Problem: for HfO2 (P2_1/c), which thickness of a film with (001) faces brings the surface energy to 1.59 J/m² within 0.01 J/m²? Each trial is a PET-MAD-S 1.6 calculation in UPET. We may compute the crystal at 5.3, 7.9, 10.6 and 13.2 Å and at no other setting.

At 5.3 Å, the first run gives 1.48 J/m². Too low already at the end setting: this leaves only the settings on one side. Trying 7.9 Å next gives 1.59 J/m². This lies within the tolerance, so the search ends after two runs.